Problem: at which pressure does the density of AlGaAu6F12 (R-3m) reach 9.44 g/cm³, within 0.08 g/cm³? Calculations with PBEsol in Quantum ESPRESSO 7.5 answer this. At settings other than 0, 5, 10 and 20 GPa, no runs are possible.

At 0 GPa, the first run gives 8.97 g/cm³. The value so far is too low. Since pressure raises the density, the next setting is 5 GPa, which gives 9.45 g/cm³. Result: 5 GPa, where the value is 9.45 g/cm³. It took two runs to get there.